The task is to find which of 14 crystals that contain titanium has a formation energy of -2.32 eV/atom, within 0.10 eV/atom. The formation energy is calculated for one candidate at a time, with SevenNet-0 in SevenNet 0.13.0. Each candidate already has a calculated mean nearest-neighbour distance. The values are as follows.

| candidate | mean nearest-neighbour distance (Å) |
|---|---|
| ZrHfTiSiO8 (P2) | 1.89 |
| HfTiSn2O6 (Fm-3m) | 2.16 |
| TiZn2Co (P4/mmm) | 2.54 |
| TiAlO3 (P6_3/mmc) | 1.96 |
| ZrTiO4 (Pc) | 1.93 |
| Hf2TiNbO8 (P1) | 2.04 |
| Sr2TiSnO6 (Fm-3m) | 2.15 |
| TiNb2C (R-3m) | 2.38 |
| Ca2TiSbO6 (P4/mmm) | 2.12 |
| Hf2TiGeO8 (Cm) | 1.91 |
| TiSnPb2Se6 (Pmm2) | 2.60 |
| TiSiO4 (C222_1) | 1.69 |
| Ti3Cu2 (I4/mmm) | 2.66 |
| La2TiInO6 (P4/mmm) | 2.16 |

Earlier results for crystals that contain titanium show a trend. Those with a larger mean nearest-neighbour distance mostly have a higher formation energy. This guides the choice. The rule applies only to crystals that contain titanium.

The first candidate is Ti3Cu2. Its formation energy comes out at -0.13 eV/atom.

The result is above the target. So a crystal with a smaller mean nearest-neighbour distance comes next: Ca2TiSbO6, at 2.12 Å. It yields -2.47 eV/atom.

A straight line through the last two results puts the target at a mean nearest-neighbour distance of about 2.15 Å. Of the remaining candidates, Sr2TiSnO6 comes nearest, at 2.15 Å. It gives -2.71 eV/atom.

With Sr2TiSnO6, the result drifted away from the target. So the mean nearest-neighbour distance is only a rough guide. The search goes on. A larger mean nearest-neighbour distance is sought next because the value is too low, and HfTiSn2O6, with a mean nearest-neighbour distance of 2.16 Å, gives -2.34 eV/atom.

This is the crystal sought. The search is complete.